Searching among crystals of three elements for a chosen mean nearest-neighbour distance

Here we search 14 crystals of three elements for a mean nearest-neighbour distance of 2.505 Å, allowing 0.040 Å. The calculations use PET-MAD-S 1.6 in UPET and treat one candidate at a time. We already know the mean atomic mass of each crystal, and the table gives these values.

\begin{tabular}{lr}
\hline
candidate & mean atomic mass (u) \\
\hline
Si6SnC9 (P3m1) & 25 \\
Ca3MgF8 (Cmmm) & 25 \\
Pb6SeS5 (P-6m2) & 124 \\
Sn2Pb3Se5 (C2/m) & 125 \\
Ti3Ta5C4 (P3m1) & 91 \\
TiTaSi2 (Pmm2) & 71 \\
Al4AsP3 (P-43m) & 34 \\
Al2CoRu (Heusler) & 53 \\
Ge5SnTe6 (Pm) & 104 \\
GeSn2N4 (Pm) & 52 \\
MgBe7C4 (P-43m) & 11 \\
TiInRu2 (P4/mmm) & 91 \\
TlBiSe2 (R-3m) & 143 \\
Al2GaP3 (Imm2) & 36 \\
\hline
\end{tabular}

To choose among the candidates, we use a trend seen in earlier results for crystals of three elements: those with a higher mean atomic mass mostly show a larger mean nearest-neighbour distance.

1. Our starting candidate is TiTaSi2. Its mean nearest-neighbour distance turns out to be 2.590 Å.
2. That lies above the target, so we look for a lower mean atomic mass. The choice is Al2CoRu, whose mean atomic mass is 53 u, and the result is 2.521 Å.

The result lies within the tolerance, which makes this the crystal sought. No further candidates need to be checked.